## Finding the pressure that gives TaNb3Bi4 (Pmm2) a wanted lattice parameter c

We want the lattice parameter c of TaNb3Bi4 (Pmm2) to come to 12.2508 Å, within 0.0100 Å, by changing the pressure. Calculations with PET-MAD-S 1.6+D3(BJ) in UPET show when it does. Keep in mind that runs can be done at 0, 1.5, 3 and 6 GPa and nowhere in between.

The first run, at 0 GPa, gives 12.5077 Å. The value is too high. Since pressure usually shortens the lattice parameters, the next setting to try is 1.5 GPa, which gives 12.4367 Å.

From the last two runs, a linear estimate puts the target at about 5.4 GPa. At 6 GPa, the nearest available setting, the result is 12.2460 Å. That is close enough to 12.2508 Å, so we stop.